The question is at which biaxial strain in the (0001) plane the electronic permittivity of AlCuO2 (P6_3/mmc) reaches 5.897, within 0.010. Calculations with PBEsol+D3(BJ) in the unnamed plane-wave code answer it. The calculations cover only the settings -1.2, 0, +1.2 and +2.4 %.

The first setting is 0 %. It gives 5.798. This is below the target. A second run, at -1.2 %, is needed to find the direction. It gives 5.892. This is within the tolerance. The search ends here.